Which of 10 crystals that contain lanthanum has a formation energy of -2.00 eV/atom, within 0.10 eV/atom? The candidates were calculated one at a time with r2SCAN in the unnamed plane-wave code to answer this. Known values of the mean atomic mass for all candidates are collected in the following table.

```
candidate   structure  mean atomic mass (u)
La3Pt3Sb4       I-43d                148.90
LaMnSbO        P4/nmm                 82.90
LaRuSi         P4/nmm                 89.36
LaI2         fluorite                130.90
La2ZrHfO7        Imma                 59.96
SrLaPd4Ge4       Pmmn                 94.27
LaTaO4         Pmn2_1                 63.98
LaLuGa2O6         R32                 54.93
La7Ir3         P6_3mc                154.90
La3Ti2N3O4      I-4m2                 51.54
```

Earlier results for crystals that contain lanthanum show that those with a higher mean atomic mass mostly have a higher formation energy, and this guided the choice of candidates. The first candidate is LaI2, whose formation energy comes out as -1.55 eV/atom. Being too high, the result leads to LaRuSi, a candidate with a lower mean atomic mass of 89.36 u. Its calculation gives -0.85 eV/atom. Against the expected trend, the result for LaRuSi lies further from the target, a sign that more than the mean atomic mass matters. The search proceeds. Since the result lies above the target, the next candidate has a lower mean atomic mass. It is La3Ti2N3O4, at 51.54 u, and it gives -2.78 eV/atom. The two most recent results, joined by a straight line, point to a mean atomic mass near 66.82 u, and LaTaO4, with 63.98 u the closest of those left, gives -3.27 eV/atom. Contrary to the rule of thumb, LaTaO4 takes the value further from the target, which shows that the mean atomic mass does not decide everything, and the search continues. Since the result lies below the target, the next candidate has a higher mean atomic mass. It is LaMnSbO, at 82.90 u, and it gives -2.04 eV/atom. At -2.04 eV/atom, the result for LaMnSbO meets the target of -2.00 eV/atom, which ends the search after five runs.